This section searches 16 crystals that contain titanium for a formation energy of -0.54 eV/atom within 0.10 eV/atom. Each candidate is calculated in turn with PBEsol in Quantum ESPRESSO 7.5.

The table below lists the known mean atomic mass of every candidate.

```
candidate       structure  mean atomic mass (u)
TiWO5                  C2                 44.53
TiAlW2             P4/mmm                110.63
TiWAs2               Imm2                 95.39
Ti3TaO8              Pmmm                 37.71
KTi2AlO6             Amm2                 25.78
TiPtSi       half-Heusler                 90.34
TiPd3          Cu3Au type                 91.78
Ti4Pt4SnPb3         P-43m                142.67
Ti2NbW3C6            C2/m                 67.69
Zr4TiN5              R-3m                 48.28
HfTi2N3            I4/mmm                 52.71
Li2ZrTi              Imma                 38.24
TiCoCu2Se4          I-42m                 68.72
Hf2Ti2CrN5           I4mm                 57.47
HfTiSe4            P2_1/m                 90.37
HfTi2CN2             P3m1                 52.37
```

Among crystals that contain titanium, a higher mean atomic mass mostly goes with a higher formation energy, according to earlier results. The search uses this to pick the next candidate. Our first calculation, for TiWO5, gives a formation energy of -2.56 eV/atom. To bring the result up, we take a crystal with a higher mean atomic mass, namely TiAlW2 at 110.63 u. Its result is 0.04 eV/atom. Drawing a straight line through the two latest results, we expect the target at a mean atomic mass of about 95.88 u. We take TiWAs2, at 95.39 u the closest left, and obtain -0.51 eV/atom. This crystal meets the target of -0.54 eV/atom, and the search stops.